Question: at which pressure does the lattice parameter a of TiNb4N5 (C2/m) reach 10.14 Å, within 0.01 Å? Calculations with PBEsol in SIESTA answer it. The only available settings are 0, 3, 6 and 12 GPa.

The first run, at 0 GPa, gives 10.26 Å.

The value so far is too high. Since pressure usually shortens the lattice parameters, the next run uses 3 GPa, which gives 10.23 Å.

Drawing a straight line through the last two results puts the target near 12.0 GPa. The closest available setting is 12 GPa, which gives 10.14 Å.

This meets the target of 10.14 Å within tolerance, and no further runs are needed.